There are 11 crystals that contain lithium to choose from. We want one with an elastic constant C12 of 53 GPa, give or take 3 GPa. We calculate one candidate at a time with CHGNet 0.3.0 in the chgnet package.

The following table gives the volume per atom of every candidate, taken from earlier calculations.

| candidate | structure | volume per atom (Å³) |
|---|---|---|
| Li2TiMoO6 | R3 | 10.977 |
| Li2TaNbO6 | R-3 | 11.079 |
| LiGa | Fd-3m | 15.448 |
| Li2MoSnO6 | R3 | 11.812 |
| Li2TaSbO6 | R-3 | 10.885 |
| LiNbO3 | R-3 | 11.689 |
| LiNbO3 | R3c | 11.164 |
| LiInTe2 | I-42d | 33.833 |
| LiZnN | half-Heusler | 9.957 |
| LiTiO2 | P4/mmm | 8.823 |
| Li2NbBiO6 | R-3 | 11.825 |

For crystals that contain lithium, earlier results show that the volume per atom and the elastic constant C12 mostly move in opposite ways. So a larger volume per atom points to a lower elastic constant C12. I chose candidates with this in mind.

1. Our first candidate is LiGa, with a calculated elastic constant C12 of 22 GPa.
2. This is too low. So we pick a crystal with a smaller volume per atom: LiTiO2, with 8.823 Å³. It gives 119 GPa.
3. A straight line through the last two results puts the target at a volume per atom of about 13.331 Å³. Of the crystals left, Li2NbBiO6 comes closest, at 11.825 Å³. It gives -15 GPa.
4. A linear estimate from the last two results gives a volume per atom of about 10.302 Å³. LiZnN is the closest of the remaining candidates, with 9.957 Å³. It gives 85 GPa.
5. Fitting a straight line to the last two results, we expect the target at a volume per atom of about 10.555 Å³. The best match left is Li2TaSbO6, with 10.885 Å³. This gives 50 GPa.

This is within the tolerance. So this crystal is the one, found after five runs.